This section concerns the biaxial strain in the (111) plane needed for the in-plane stress of NbCo2 (cubic Laves) to reach 2.1 GPa, within a tolerance of 0.4 GPa. I ran PET-OMat-S calculations in UPET at successive settings. Calculations can be carried out only at the following settings: -1, -0.5, +0.5 and +1 %.

The first run, at −0.5 %, gave −2.1 GPa.

Given that more stretching needs more tensile stress, and that the value so far was too low, the appropriate next setting was +1 %. At this setting I found 3.9 GPa.

A straight line through the last two runs reaches the target at about +0.55 %. The nearest available setting is +0.5 %, which gave 2.0 GPa.

This lies within the tolerance around the target of 2.1 GPa, so I ended the search after three runs.